The uniaxial stress of Hf4CN3 (Pmmm) is to be brought to -4.8 GPa, with a tolerance of 0.9 GPa, by varying the strain along [001] under uniaxial stress. All values are obtained from PBE calculations in VASP 6.6.1. The settings at which a calculation may be performed are restricted to -2.4, -1.2, +1.2 and +2.4 %.

At -2.4 %, the calculation yields -10.0 GPa.

It is known that more stretching needs more tensile stress. With the current value too low, the setting is therefore moved to -1.2 %, and -4.9 GPa is obtained.

This value is accepted, as it lies within the tolerance of the target.